The question was at which biaxial strain in the (0001) plane the mean nearest-neighbour distance of MgCdTeS (P3m1) reached 2.5891 Å, within 0.0010 Å. I answered it with calculations using PW91 in VASP. I was limited to runs at 0, +1, +2 and +3 %, so no intermediate settings were tried.

The starting point was 0 %, and the run there gave 2.5757 Å. Since stretching a crystal usually moves its atoms apart and the current value was too low, the next run went to +2 %. That run gave 2.5895 Å.

The result was within the tolerance, which ended the search after two runs. Interpolating between the runs, exactly 2.5891 Å would have been reached at about +1.94 %.